At which isotropic strain does the width of the top valence band of Al2O3 (corundum) come to 0.71 eV, within 0.01 eV? Calculations with PBE in the unnamed plane-wave code answer this. Only the settings -3, -2.25, -1.5, -0.75 and 0 % can be used for the calculations.

The first run, at 0 %, gives 0.60 eV. The starting setting sat at the edge of what is available, and the value it produced is too low. That leaves only settings on one side. Running -0.75 % next gives 0.62 eV.

The direction was right, but the step was not large enough. A run further on, at -1.5 %, gives 0.65 eV. The straight line through the last two points crosses the target at about -3.00 %. Running at -3 %, the closest available setting, gives 0.71 eV. That is within the accepted range of the target, so the search finishes here.

The runs discussed so far are summarized below, in the sequence in which they were performed.

```
strain (%),top valence band width (eV)
0,0.60
-0.75,0.62
-1.5,0.65
-3,0.71
```